Finding a crystal with a given effective hole mass among crystals that contain sulfur

It was to be found which of 16 crystals that contain sulfur reaches an effective hole mass of 0.52 mₑ, within 0.07 mₑ. For this, the candidates were calculated one at a time with PBE, using VASP. The table below gives the band gap for each candidate, as obtained in earlier calculations.

```
candidate     structure  band gap (eV)
AlInS3             R-3c           1.06
ScTlS2             R-3m           0.84
MgPb2SeS2          Immm           0.56
Cs2Na2TeS          P4mm           2.04
Zn5CdSe2S4         P3m1           1.28
ZnSn2S3            P3m1           0.99
Be3HgTe2S2          R3m           0.85
Mn2ZnCdS4            Pm           0.54
LiVS3               R3c           0.39
TiBi2S6            Fdd2           1.11
Mg4TeSe2S          P3m1           1.58
Ge5Te2SeS2         I4mm           0.37
Cu3AgSO             R3m           1.07
ZnS         zinc blende           2.02
Y2MgS4            P-6m2           1.84
ZnCd2TeSeS         Pmm2           0.44
```

In the search, use was made of earlier results for crystals that contain sulfur, which show that a larger effective hole mass is mostly found together with a larger band gap.

1. First, Ge5Te2SeS2 was calculated, with a result of 0.16 mₑ.
2. Too low, so the search moved to a larger band gap, choosing MgPb2SeS2 at 0.56 eV. It gave 0.25 mₑ.
3. By a linear estimate through the last two results, the target lies at a band gap of about 1.13 eV. Among the remaining candidates, TiBi2S6 is closest, at 1.11 eV, and gave 0.73 mₑ.
4. The last two results, joined by a straight line, reach the target at a band gap of about 0.87 eV. The candidate nearest to this, Be3HgTe2S2 (0.85 eV), gave 0.32 mₑ.
5. A linear estimate from the last two results places the target at a band gap of about 0.98 eV. The nearest remaining candidate is ZnSn2S3, at 0.99 eV, which gave 0.50 mₑ.

This lies within the tolerance, and the search was stopped after five runs, with this crystal as the result.